We look for the biaxial strain in its plane at which the electron affinity of Ge2TeSe (single layer) reaches 4.00 eV within 0.01 eV, and answer this with rev-vdW-DF2 calculations in VASP. Calculations are possible at 0, +1.5, +3 and +6 % and at no intermediate or further settings.

The search begins at +6 %, where the result is 4.14 eV. A first result above the target at the outermost setting leaves only one direction open. The search therefore turns to +1.5 % and finds 3.92 eV. A straight line through the two latest results crosses the target near +3.1 %. We therefore calculate at +3 %, the nearest setting, and get 4.01 eV. With this value inside the tolerance, no further run is needed.